At which biaxial strain in the (0001) plane does the maximum zone-centre phonon frequency without LO shift of NiS (NiAs type) come to 260 cm⁻¹, within 1 cm⁻¹? This was determined from MACE-MPA-0 calculations in MACE 0.3.16. Within this study, runs can be made at 0, +1.2, +2.4 and +3.6 % and at no other setting.

At 0 %, the initial calculation yields 264 cm⁻¹. +1.2 % was tried next, because the first run, made at the end of the range of settings, gave a value that was too high and left candidates on one side only. It gave 260 cm⁻¹. This lies within the tolerance, and the search for 260 cm⁻¹ ended after two runs.